The study searches 10 films with (010) faces for one with a work function of 3.80 eV, within 0.02 eV. We compute the work function for one candidate after another, using PBEsol in GPAW. The table below lists the mean nearest-neighbour distance of every candidate from earlier calculations.

```
candidate        crystal structure                     film  mean nearest-neighbour distance (Å)
FeNiB2(010)                 P2_1/m                    6.0 Å                               1.9184
W2Si3Ge(010)                  Amm2                    4.6 Å                               2.5505
Pd5PtGe3(010)                 Amm2                   17.3 Å                               2.4901
In2TlPb3(010)                    –  10 Å, Tl at the surface                               3.3076
TaNb(010)                     Cmmm                    4.6 Å                               2.6738
InCoAuBi(010)               Pmn2_1                   21.3 Å                               2.6433
TaWSi2Ge2(010)                Amm2                    9.3 Å                               2.5929
TiVSi4(010)                   Amm2                    5.2 Å                               2.4703
Mo2C(010)                     Pbcn                    6.0 Å                               2.0608
Ta2W3MoSi3(010)                  –   9 Å, Mo at the surface                               2.5097
```

Earlier work on films with (010) faces shows the work function mostly falling as the mean nearest-neighbour distance rises, so candidates with a larger mean nearest-neighbour distance are expected to have a smaller work function.

We begin with TaNb(010), which gives 4.60 eV.

Too high. The next candidate, In2TlPb3(010), has a larger mean nearest-neighbour distance (3.3076 Å) and yields 3.79 eV.

With this result the search finds its crystal and stops after two runs.